We look for the biaxial strain in the (001) plane at which AlGa5P6 (Cm) has a minimum direct gap of 1.727 eV, within 0.040 eV. All runs use HSE06@PBE in GPAW. Structures come from an earlier relaxation with PBEsol. At present, runs can be done only at 0, +1.5, +3 and +4.5 %.

We start at +3 % and obtain 1.843 eV. The value is too high, but a single run cannot tell which way to move. At +4.5 % we get 1.622 eV. Neither +3 % nor +4.5 %, adjacent among the available settings, comes within tolerance of the target, although 1.727 eV lies between their results. The nearer one is +4.5 % (1.622 eV). Interpolating linearly, the target would be reached at about +3.8 %.